Screening crystals of three elements for a target mean nearest-neighbour distance

Among 15 crystals of three elements, a crystal with a mean nearest-neighbour distance of 2.0253 Å, within 0.0300 Å, was sought. Candidates were calculated one after another using r2SCAN+rVV10 in the unnamed plane-wave code.

The candidates and their known mean atomic mass were as follows.

```
candidate  structure  mean atomic mass (u)
Al3Ni2Ag      P4/mmm                  51.0
MgCdS2          P3m1                  50.2
FeNiSi4         R-3m                  37.8
Si2GeC           R3m                  35.2
NbSn2S6        P-3m1                  58.1
MgBe3O4        I-42m                  14.4
SiGe3C2         P3m1                  45.0
ZrSnS4         P-3m1                  56.4
LaNiC2          Amm2                  55.4
TiCoMo          Ima2                  67.6
SrCu2O2     I4_1/amd                  49.3
Ge2TeS        P2_1/m                  76.2
WMo3Te8        P-6m2                 124.4
GePb3Se4        C2/m                 126.3
Hf3NbN4         Pmmm                  85.6
```

Earlier results for crystals of three elements showed that those with a higher mean atomic mass mostly had a larger mean nearest-neighbour distance. This guided the choice of candidates.

1. For the first candidate, NbSn2S6, the calculated mean nearest-neighbour distance was 2.5374 Å.
2. The value was too high. The search moved to a lower mean atomic mass with MgBe3O4 (14.4 u), which gave 1.6915 Å.
3. The last two results, joined by a straight line, suggested a mean atomic mass of about 31.6 u. The next run was therefore for Si2GeC, at 35.2 u, and gave 2.0321 Å.

This crystal met the tolerance, and the search ended with it. In total, three runs were made.